Our goal here is a film height of 3.571 Å for HfTaTe4 (single layer), within 0.007 Å. We vary the biaxial strain in its plane and calculate each setting with PET-OMat-S in UPET. The settings we can actually compute are 0, +1, +2 and +3 %, and that is the full list.

Our first try is at +3 %, and it comes out at 3.554 Å. Starting at an end of the range, we get a value that is too low. That leaves one direction to search in. +2 % comes next and gives 3.590 Å. The target of 3.571 Å falls between the results for +2 % and +3 %, two neighbouring settings, but neither result lands within the tolerance. The closer one is +3 %, at 3.554 Å. If we draw a straight line between the two results, it reaches 3.571 Å at about +2.5 %.